The strain along [010] under uniaxial stress at which the uniaxial stress of Si9Ge (Cm) comes to 1.407 GPa, within 0.300 GPa, is sought. Calculations were performed with PET-MAD-S 1.6 in UPET. No settings other than -2, -1, +1 and +2 % were considered in the calculations.

The value obtained in the first run, at +2 %, is 2.776 GPa.

The next run used +1 %, which gave 1.456 GPa. This setting was chosen on the side indicated by physics, since more stretching needs more tensile stress and the preceding value was too high. This value lies within the tolerance, so the search was concluded after two runs.